The task is to find, among 11 crystals of the WC type, one whose maximum zone-centre phonon frequency without LO shift is 324 cm⁻¹ to within 10 cm⁻¹. Each candidate is calculated in turn with PBEsol in VASP.

The table below lists the candidates with their mean atomic mass, which is already known.

| candidate | mean atomic mass (u) |
|---|---|
| MnCo | 57 |
| CoCu | 61 |
| TiAl | 37 |
| WGe | 128 |
| TiS | 40 |
| MgBi | 117 |
| AlRu | 64 |
| VSe | 65 |
| ZnGa | 68 |
| ZnCd | 89 |
| MoC | 54 |

Earlier calculations on crystals of the WC type show that the maximum zone-centre phonon frequency without LO shift mostly decreases as the mean atomic mass increases. This rule, which we apply only to crystals of the WC type, guides the choice.

Starting with MoC, we find a maximum zone-centre phonon frequency without LO shift of 609 cm⁻¹. We are above the target, so we move to WGe, with a higher mean atomic mass of 128 u. Its result is 285 cm⁻¹. From a straight line through the last two results we estimate a mean atomic mass of 119 u. The nearest candidate left is MgBi, with 117 u, giving 201 cm⁻¹. The result for MgBi moved away from the target, against the rule of thumb. So the mean atomic mass is not all that counts, and we continue. We are below the target, so we move to ZnCd, with a lower mean atomic mass of 89 u. Its result is 157 cm⁻¹. Contrary to the rule of thumb, ZnCd takes us further from the target. Other factors besides the mean atomic mass must play a role, and we carry on. Since the value is too low, we look for a lower mean atomic mass. MnCo, at 57 u, gives 323 cm⁻¹. The result fits the target of 324 cm⁻¹, so this is the crystal we wanted. In all, the search took five runs.